Goal: find, among 8 crystals with the rock-salt structure, a crystal whose Debye temperature is 465 K within 8 K. Calculations use PET-MAD-S 1.6+D3(BJ) in UPET, one candidate at a time.

Mean nearest-neighbour distances for each candidate, from earlier calculations:

```
candidate,mean nearest-neighbour distance (Å)
CaS,2.835
MgTe,2.952
SrSe,3.116
SrTe,3.324
SrS,3.008
SrO,2.572
MgS,2.588
CaSe,2.952
```

Earlier results for crystals with the rock-salt structure show that those with a larger mean nearest-neighbour distance mostly have a lower Debye temperature. This guides the choice among the candidates. The search starts with SrS, whose Debye temperature comes out at 345 K. Since this falls short, a candidate with a smaller mean nearest-neighbour distance is chosen: CaS (2.835 Å), which returns 468 K. Close enough to 465 K. This crystal is the one, found after two runs.